# Looking through crystals of space group R3m for the right formation energy

Which of 14 crystals of space group R3m has a formation energy of -1.178 eV/atom, to within 0.040 eV/atom? We calculate the formation energy for one candidate at a time, using PBEsol in the unnamed plane-wave code.

Earlier calculations give the volume per atom for every candidate, as shown here.

```
candidate	volume per atom (Å³)
Al2In3As2P3	24.318
Ag4Sb4Se7S	22.488
Ga7As6P	22.276
AlGa4As5	22.701
GaIn4AsP4	24.864
Al3Ga2AsP4	20.794
Al2CS	15.335
ZrAs	19.861
TiMoN	11.941
TiWCO	10.346
TiMoN2	11.742
Al4SbAsP2	23.036
Y2Al2InN5	11.579
AlGaAsP	21.484
```

We can use earlier results for crystals of space group R3m here: those with a larger volume per atom mostly have a higher formation energy, so this guides the choice.

1. We start with Al4SbAsP2, whose formation energy comes out as -0.374 eV/atom.
2. Since the value is too high, we look for a smaller volume per atom. Y2Al2InN5 has 11.579 Å³, and its result is -1.029 eV/atom.
3. The result is above the target, so the next candidate should have a smaller volume per atom. We choose TiWCO, with 10.346 Å³, and get -1.153 eV/atom.

That is close enough to the target of -1.178 eV/atom, so the search ends with this crystal.